We search 11 crystals that contain magnesium for one with a formation energy of -1.697 eV/atom, within 0.050 eV/atom, and calculate each candidate in turn with PBE+D3 in CP2K 2026.2.

Below, each candidate comes with its known mean atomic mass.

```json
[
  {"candidate": "MgZnCl4", "structure": "Cmmm", "mean atomic mass (u)": 38.6},
  {"candidate": "MgCd2Se3", "structure": "I-4m2", "mean atomic mass (u)": 81.0},
  {"candidate": "Mg4Te3Se", "structure": "P-4m2", "mean atomic mass (u)": 69.9},
  {"candidate": "MgZnO2", "structure": "Cm", "mean atomic mass (u)": 30.4},
  {"candidate": "MgZnCl4", "structure": "C2/m", "mean atomic mass (u)": 38.6},
  {"candidate": "Mg2Cd2Te3Se", "structure": "C2", "mean atomic mass (u)": 91.9},
  {"candidate": "MgZnBr4", "structure": "Cmmm", "mean atomic mass (u)": 68.2},
  {"candidate": "MgCuPI", "structure": "P4/mmm", "mean atomic mass (u)": 61.4},
  {"candidate": "MgZnF4", "structure": "Cmmm", "mean atomic mass (u)": 27.6},
  {"candidate": "MgZnTe2", "structure": "Cm", "mean atomic mass (u)": 86.2},
  {"candidate": "MgZnSn2O6", "structure": "R3", "mean atomic mass (u)": 42.3}
]
```

For crystals that contain magnesium, earlier results link a higher mean atomic mass to a higher formation energy in most cases, and we pick candidates accordingly. Our first calculation, for Mg2Cd2Te3Se, yields -0.735 eV/atom. Since the value is too high, we try MgCuPI, which has a lower mean atomic mass (61.4 u). It gives -0.087 eV/atom. Contrary to the rule of thumb, the value for MgCuPI lies further off, so the mean atomic mass is not the whole story. We need a lower result, so we take MgZnF4, with a lower mean atomic mass of 27.6 u. The calculation gives -2.883 eV/atom. Fitting a straight line to the last two results gives about 41.9 u for the mean atomic mass. The closest candidate left is MgZnSn2O6 (42.3 u), which yields -1.728 eV/atom. This crystal meets the target of -1.697 eV/atom, so the search ends after four runs.